Question: which of 8 crystals with the antifluorite structure has a density of 8.16 g/cm³, within 0.20 g/cm³? The density is calculated with HSE06 in the unnamed code, one candidate at a time. Candidates and their known mean atomic mass:

```
candidate  mean atomic mass (u)
Ca2C                       30.7
Cu2O                       47.7
Li2O                       10.0
Ag2O                       77.2
Mg2C                       20.2
Sn2C                       83.1
Al2Co                      37.6
Cu2C                       46.4
```

Earlier results for crystals with the antifluorite structure show that a higher mean atomic mass mostly goes with a higher density. This guides the choice.

The first candidate is Ca2C. Its density is 2.48 g/cm³. That is too low. So the next candidate has a higher mean atomic mass: Ag2O, with 77.2 u. It gives 8.14 g/cm³. This is the one that was looked for, with the target of 8.16 g/cm³ met.